Locating a crystal with a given Debye temperature among crystals of space group Pm-3m

Among 12 crystals of space group Pm-3m, we look for one with a Debye temperature of 176.7 K, within 20.0 K. Each candidate is calculated in turn, using AM05 in SIESTA 5.4.2.

We already have the mean nearest-neighbour distance for each candidate from previous calculations:

<table>
<tr><th>candidate</th><th>mean nearest-neighbour distance (Å)</th></tr>
<tr><td>Ba3GeO</td><td>2.90</td></tr>
<tr><td>RbNa3F4</td><td>2.54</td></tr>
<tr><td>Ta3MoC4</td><td>2.21</td></tr>
<tr><td>K4I3Cl</td><td>3.50</td></tr>
<tr><td>NbO</td><td>2.10</td></tr>
<tr><td>Y3InN</td><td>2.59</td></tr>
<tr><td>K4HI3</td><td>3.49</td></tr>
<tr><td>Rb3NaF4</td><td>2.74</td></tr>
<tr><td>Ba3SnO</td><td>2.94</td></tr>
<tr><td>TiO</td><td>2.02</td></tr>
<tr><td>K4ICl3</td><td>3.31</td></tr>
<tr><td>K4H3I</td><td>3.21</td></tr>
</table>

For crystals of space group Pm-3m, previous results suggest that the Debye temperature is mostly lower where the mean nearest-neighbour distance is larger. The choice is guided by this.

We start with Ta3MoC4, whose Debye temperature comes out as 618.6 K. The value exceeds the target, so we turn to a crystal with a larger mean nearest-neighbour distance. For K4HI3, at 3.49 Å, the result is 143.4 K. The linear estimate from the last two results places the target near a mean nearest-neighbour distance of 3.40 Å. The closest remaining candidate is K4ICl3, at 3.31 Å, which yields 187.3 K. So this crystal is the answer, matching 176.7 K closely enough.